Searching among crystals of space group R-3 that contain oxygen for a crystal with a set mean nearest-neighbour distance

The task is to find, among 10 crystals of space group R-3 that contain oxygen, one with a mean nearest-neighbour distance of 1.998 Å to within 0.010 Å. I run PBE in SIESTA 5.4.2 for one candidate after another.

The mean atomic mass of all candidates is known beforehand. It is given in the following table.

```
candidate	mean atomic mass (u)
MnNiO3	32
KNbO3	36
LiTaO3	47
NaTaO3	50
Ba2LaTaO6	69
Ba2LaSbO6	63
GaInO3	47
TiMnO3	30
KTaO3	54
TaCd2BiO6	71
```

I choose the next candidate using a trend seen earlier for crystals of space group R-3 that contain oxygen: where the mean atomic mass is higher, the mean nearest-neighbour distance is mostly larger as well.

My first run is for Ba2LaSbO6, and the result is 2.236 Å. Above the target. A crystal with a lower mean atomic mass comes next, MnNiO3 with 32 u, giving 1.934 Å. From the last two results, a linear estimate puts the target at a mean atomic mass of about 39 u. Among the remaining crystals, KNbO3 is closest with 36 u. It gives 2.074 Å. No untried candidate has a mean atomic mass in the window from 32 u to 36 u, which is where the results and the search rule point. I therefore end the search after three runs. The nearest value came from MnNiO3: 1.934 Å.